Biaxial strain in the (001) plane required for a given volume per atom of Co8Si3Ge (Pm)

Calculations with PBE in the unnamed code determine which biaxial strain in the (001) plane brings the volume per atom of Co8Si3Ge (Pm) to 11.07 Å³, within 0.01 Å³. Only the settings 0, +0.5, +1 and +1.5 % are accessible to the calculations.

A first calculation at +0.5 % gives 10.94 Å³.

+1.5 % is chosen next because the value so far is too low and stretching a crystal usually gives it more volume. It gives 11.07 Å³. With this result inside the tolerance of the target, the search is complete.